For WMoO6 (Pmm2), the strain normal to the plane depends on biaxial strain in the (010) plane. Which value gives −0.28 %, within 0.05 %? PET-OMat-S calculations in UPET decide. Each run must use one of the listed settings. These are -2, -1, +1 and +2 %.

The search begins at −2 %, with a result of 0.52 %. Our value is too high. Because a crystal that is stretched in a plane usually gets thinner across it, the search moves toward −1 %. That run gives 0.27 %. By a straight line through the last two points, the target lies at about +1.2 %. The run at +1 %, the nearest setting, gives −0.26 %. Close enough. The target of −0.28 % is reached, and the search ends after three runs.

For reference, every run is listed below in sequence.

```
strain (%)  normal strain (%)
−2                       0.52
−1                       0.27
1                       −0.26
```